Using MACE-MPA-0 in MACE, we looked for the share of Zn replaced by Mg at which the lattice parameter a of Zn4CoO5 (Immm) comes to 3.0390 Å, allowing a deviation of 0.0010 Å. Calculations are available only at 0, 25, 50, 75 and 100 %, so the answer is limited to these settings.

Starting at 50 %, we obtain 3.0449 Å. As the result is too high and the direction is not yet known, a second run at 100 % followed, giving 3.0281 Å. A straight line through the last two runs reaches the target at about 68 %. The nearest available setting is 75 %, which gives 3.0397 Å. This is within the tolerance, which ends the search after three runs.